WMo3Se2S6 (Cm): vary pressure until the minimum direct gap is 1.298 eV (tolerance 0.004 eV). Calculated with PBE+D3(BJ) using VASP. Runs are available only at 0, 2, 4 and 6 GPa.

Start at 0 GPa. Result: 1.363 eV. Result of the first run is above the target. That run already sat at the limit of the range, so the search can only move one way. 4 GPa gives 1.301 eV. That meets the tolerance. No further runs needed.